Searching films with (100) faces that contain selenium for a specified surface energy

The aim is to identify, among 17 films with (100) faces that contain selenium, a crystal whose surface energy is 0.90 J/m² within 0.02 J/m². Candidates are calculated sequentially with Stillinger-Weber, using LAMMPS 22 Jul 2025.

For each candidate, the mean nearest-neighbour distance from earlier calculations is given in the following table.

```
candidate        crystal structure    film  mean nearest-neighbour distance (Å)
Cd2TeSe(100)                Pmn2_1   8.9 Å                               2.6677
Zn5SeS4(100)                  Imm2   7.7 Å                               2.3582
Zn5TeSe2S2(100)              I-4m2   8.1 Å                               2.4238
Zn5Te4Se(100)                 Imm2   8.5 Å                               2.5699
Zn3Hg2Se5(100)                Imm2   8.2 Å                               2.4939
Zn4HgTeSe4(100)               Imm2   8.4 Å                               2.4947
Zn6Te5Se(100)                   C2   6.4 Å                               2.5698
Zn2SeS(100)                 Pmn2_1   7.8 Å                               2.3799
ZnCd2Se3(100)                I-4m2   8.5 Å                               2.5365
Zn3SeS2(100)                  Imm2   7.7 Å                               2.3725
Zn4CdSe5(100)                I-4m2   8.1 Å                               2.4696
Cd3Se2S(100)                 I-4m2   8.6 Å                               2.5732
Zn5Te2Se3(100)                Imm2   8.2 Å                               2.4960
ZnHgSe2(100)                Pna2_1  14.3 Å                               2.5032
Cd5Se2S3(100)                I-4m2   8.4 Å                               2.5513
Cd5TeSe2S2(100)               Imm2   8.6 Å                               2.5840
CdHg2Se2S(100)              Cmc2_1   6.4 Å                               2.5664
```

Earlier results for films with (100) faces that contain selenium show that those with a larger mean nearest-neighbour distance mostly have a lower surface energy. This guides the choice of candidates.

The first calculation, for CdHg2Se2S(100), gives 0.55 J/m². Since the value falls short of the target, the search moves to a smaller mean nearest-neighbour distance and takes Zn3SeS2(100) (2.3725 Å). Its result is 1.08 J/m². The last two results, taken on a straight line, reach the target at a mean nearest-neighbour distance of approximately 2.4384 Å. The candidate closest to this value is Zn5TeSe2S2(100) (2.4238 Å), for which the result is 0.94 J/m². A linear estimate from the last two results puts the target near a mean nearest-neighbour distance of 2.4385 Å. The nearest remaining candidate is Zn4CdSe5(100) (2.4696 Å), which yields 0.90 J/m². The result agrees with the target of 0.90 J/m² within the tolerance, and this crystal is therefore the one that was sought.